Goal: find one of 10 crystals of space group C2 with a mean nearest-neighbour distance of 2.25 Å, within 0.03 Å. Candidates are calculated one by one with PBEsol in GPAW.

For all candidates, the mean atomic mass is known in advance:

```
candidate     mean atomic mass (u)
Mo3SiGe5                      75.5
Sc2In2P3F3                    46.9
LaYNb2O8                      45.1
TiSn2O6                       42.4
CsRbPdBr3Cl3                  74.5
TaAl2W3Mo2                   122.3
In2Ag2TeSe3                  101.2
Zn4SiSn3P8                    55.8
SiO2                          20.0
GeSnSe2S2                     68.9
```

The search relies on a rule for crystals of space group C2. From earlier results, those with a higher mean atomic mass mostly show a larger mean nearest-neighbour distance. First candidate: Zn4SiSn3P8. Result: 2.35 Å. The result is above the target. Next is Sc2In2P3F3, whose mean atomic mass is lower, at 46.9 u. It gives 2.26 Å. This is the one that was looked for. The search stops after two runs.